Calculations at the LDA level in ABINIT are used here to find at which share of V replaced by Ta the density of states near the Fermi level of V (bcc) equals 1.25 states/eV per atom, within 0.01 states/eV per atom. Runs are possible only at the following settings: 0, 25, 50, 75 and 100 %.

The search begins at 25 %, which gives 1.49 states/eV per atom. Since the value is too high and a single run gives no direction, 50 % is tried next, with a result of 1.48 states/eV per atom. That step went the right way but not far enough, so the next run is at 75 %. It gives 1.36 states/eV per atom. The linear estimate through the last two points is about 98 %. At 100 %, the nearest setting available, the result is 1.24 states/eV per atom. With this result inside the tolerance, no further runs are needed.